Among 9 crystals of space group P6_3mc, which one reaches a bulk modulus of 23.0 GPa within 5.0 GPa? The bulk modulus is calculated for a single candidate at a time, using PET-OMat-S in UPET 0.3.1.

From earlier calculations, the mean nearest-neighbour distance of each candidate is already known, and the table below lists these values.

```
candidate,mean nearest-neighbour distance (Å)
NbGaC2,2.0501
Si3GeC2,1.9931
TaGaC2,2.0430
GePb3C2,2.4087
KSnAs,2.9526
VGaC2,1.9267
Hf2MoC3,2.0725
TaC,2.0854
AlGaInAs3,2.5179
```

To choose the next candidate, we rely on a trend seen in earlier results for crystals of space group P6_3mc: a larger mean nearest-neighbour distance mostly comes with a lower bulk modulus. For the first candidate, TaGaC2, the calculation gives 151.9 GPa. The value is too high. AlGaInAs3 has a larger mean nearest-neighbour distance, namely 2.5179 Å, so it comes next, giving 57.2 GPa. That is too high, so next comes a crystal with a larger mean nearest-neighbour distance: KSnAs, whose mean nearest-neighbour distance is 2.9526 Å. It gives 23.4 GPa. Its value matches the target of 23.0 GPa within the tolerance, so this is the crystal the search was meant to find.